# Reaching a target lattice parameter a in LiI (rock salt) by varying the pressure

We want the pressure at which LiI (rock salt) has a lattice parameter a of 5.637 Å. A deviation of up to 0.030 Å is acceptable. The calculations use PET-OMAD-S in UPET. Runs are available only at 0, 1.5, 3 and 6 GPa.

We begin at 0 GPa. The result is 5.898 Å. At this point the value is too high. A known fact helps here: pressure usually shortens the lattice parameters. It points the search toward 1.5 GPa. The value for 1.5 GPa is 5.783 Å. A linear estimate from the last two runs points to about 3.4 GPa. The closest setting we can use is 3 GPa. The result there is 5.693 Å. Right direction, not yet far enough. The run at 6 GPa yields 5.557 Å. No available setting meets the target of 5.637 Å. The neighbours 3 GPa and 6 GPa bracket it. Both results miss by more than the tolerance. The nearer one is 3 GPa, at 5.693 Å. Between the two, a straight line crosses the target near 4.2 GPa.